We want to know at which strain along [100] under uniaxial stress the volume per atom of Ti2CrAl12Mo (P4/mmm) comes to 14.988 Å³, allowing 0.005 Å³ either way. MACE-MPA-0 calculations in MACE will tell us. You can only run the calculation at the following settings: 0, +0.75, +1.5 and +2.25 %.

We start at +2.25 % and get 15.083 Å³. The current value is too high. We know that stretching a crystal usually gives it more volume. That points to +0.75 % as the next setting, and it gives 15.019 Å³.

Drawing a straight line through the last two results, we expect the target at about +0.02 %. We run at the closest available setting, 0 %, and get 14.989 Å³. The result is within the tolerance, and the search is finished after three runs.